**Looking through crystals that contain nitrogen for a given band gap**

Which of 10 crystals that contain nitrogen has a band gap of 3.0 eV, within 0.1 eV? We calculate the band gap for one candidate at a time with r2SCAN in VASP.

The table below lists the known mean atomic mass of each candidate.

\begin{tabular}{lrr}
\hline
candidate & structure & mean atomic mass (u) \\
\hline
AlGa6P4N3 & R3m & 44 \\
Sr3SbN & Pm-3m & 80 \\
Nb2CN & R-3m & 53 \\
Na2BrN & P-6m2 & 35 \\
HfNb5N6 & P-6m2 & 61 \\
AlIn2AsN2 & I-4m2 & 60 \\
GeC2N4 & Pn-3m & 22 \\
Sc2GaIn2N5 & R-3m & 46 \\
YSc4GaN6 & P2/m & 35 \\
YAl3N4 & P-43m & 28 \\
\hline
\end{tabular}

For crystals that contain nitrogen, earlier results suggest that the band gap is mostly smaller where the mean atomic mass is higher. We let this guide the search. We start with AlIn2AsN2, which gives 0.0 eV. That is too low, so next comes a crystal with a lower mean atomic mass: YAl3N4, whose mean atomic mass is 28 u. It gives 3.0 eV. So this is the crystal in question, and no further candidates need to be checked.